To find a crystal among 9 point defects in crystals that contain germanium with a change in volume per atom of -1.91 % to within 0.10 %, sequential AM05 calculations were carried out in VASP. For each candidate, the distance to the site's neighbours had been obtained in earlier calculations. These values are shown below.

<table>
<tr><th>candidate</th><th>crystal structure</th><th>defect</th><th>mean distance to neighbours (Å)</th></tr>
<tr><td>Ge3Sn</td><td>P3m1</td><td>11.1% P</td><td>2.5250</td></tr>
<tr><td>Si4Ge7Sn</td><td>P3m1</td><td>Sb-doped, cell of 36 atoms</td><td>2.6634</td></tr>
<tr><td>SiGe2Sn</td><td>P3m1</td><td>Ga-doped, cell of 36 atoms</td><td>2.4966</td></tr>
<tr><td>Li2GePbS4</td><td>I-42m</td><td>Al-doped, cell of 32 atoms</td><td>2.2474</td></tr>
<tr><td>Ge</td><td>diamond</td><td>1.85% N</td><td>2.1467</td></tr>
<tr><td>Si3Ge3Sn2</td><td>P3m1</td><td>16.7% Al, −1.5% biaxial strain in the (0001) plane</td><td>2.5224</td></tr>
<tr><td>Si3Ge5</td><td>Cm</td><td>P-doped, cell of 32 atoms</td><td>2.3902</td></tr>
<tr><td>SiGe2</td><td>C2/m</td><td>Sn-doped, cell of 24 atoms</td><td>2.5652</td></tr>
<tr><td>Si3Ge</td><td>R3m</td><td>8.33% Ga, +1% biaxial strain in the (0001) plane</td><td>2.3888</td></tr>
</table>

Among point defects in crystals that contain germanium, a larger distance to the site's neighbours had mostly gone with a larger change in volume per atom in earlier results, and this was used to select the next candidate.

The calculation for Si3Ge with 8.33% Ga, the first candidate, yielded 0.35 %. As the result was too high, Ge with 1.85% N followed, with a smaller distance to the site's neighbours of 2.1467 Å. It gave -1.86 %. This value fell within the tolerance, so the crystal was accepted and the search was concluded.